# Selecting from crystals of space group I4/mmm by mean nearest-neighbour distance

There are 13 crystals of space group I4/mmm to choose from. We want a mean nearest-neighbour distance of 1.957 Å, with a tolerance of 0.030 Å. VASP computes one candidate at a time with PBE. The mean atomic mass is known for all candidates. The table gives it.

```
candidate      mean atomic mass (u)
CuAuSn                          126
Ca4TaNbAl2O12                    34
SrLi2Ta2O7                       48
Lu2Sc2AsP3                       76
Ce2TeO2                          88
Al3Mo                            44
CdHg2                           171
Fe3Pd2                           76
NbW6                            171
NbCrF6                           32
Al3Mo2                           55
TaP2                             81
Ca4Bi2O                          85
```

Among crystals of space group I4/mmm, a higher mean atomic mass mostly goes with a larger mean nearest-neighbour distance. Earlier results show this. We use it to pick the next candidate.

First candidate: CdHg2, with a mean nearest-neighbour distance of 3.207 Å. The value is too high. We choose NbCrF6, whose mean atomic mass is lower, at 32 u. It returns 1.956 Å. That is the crystal we wanted. The search took two runs.